For Hf3GeO8 (Pmm2), which pressure brings the band gap to 2.26 eV, within 0.01 eV? We calculate it with PBEsol, using VASP. The settings we can actually compute are 0, 3, 6 and 12 GPa, and no others.

We start at 0 GPa and get 2.08 eV. The first run used a setting at the end of the range. Its result was too low. Only settings on one side remain. The next run uses 3 GPa. It gives 2.12 eV. Fit a straight line to the last two results and the target lands at roughly 13.5 GPa. At 12 GPa, the nearest setting, we get 2.26 eV. That lands within the tolerance around the target 2.26 eV, and we stop.